Among 9 crystals that contain rhenium, the one with an effective electron mass of 0.981 mₑ is to be found, to within 0.050 mₑ. The candidates are calculated one at a time in GPAW with PBEsol.

From earlier calculations, the minimum direct gap is already available for every candidate. These values are shown below.

| candidate | minimum direct gap (eV) |
|---|---|
| Ba3ReH7 (P6_3/mmc) | 0.6 |
| CaReH9 (P6_3/mmc) | 3.0 |
| Sr3ReH7 (P6_3/mmc) | 0.9 |
| CsReO4 (I4_1/amd) | 4.4 |
| Ca3ReH7 (P6_3/mmc) | 1.3 |
| SrReH9 (P6_3/mmc) | 3.4 |
| NaReO4 (I4_1/amd) | 4.2 |
| AuReO4 (I4_1/a) | 0.9 |
| AgReO4 (I4_1/a) | 1.9 |

Among crystals that contain rhenium, a larger minimum direct gap has mostly been found together with a larger effective electron mass in earlier results. The search is guided by this rule.

1. First, CsReO4 is calculated, and a value of 2.162 mₑ is found.
2. The value is too high. The next candidate is therefore AgReO4, whose minimum direct gap of 1.9 eV is smaller, and 0.935 mₑ is found for it.

With this crystal the target is reached, so no further candidates need to be calculated.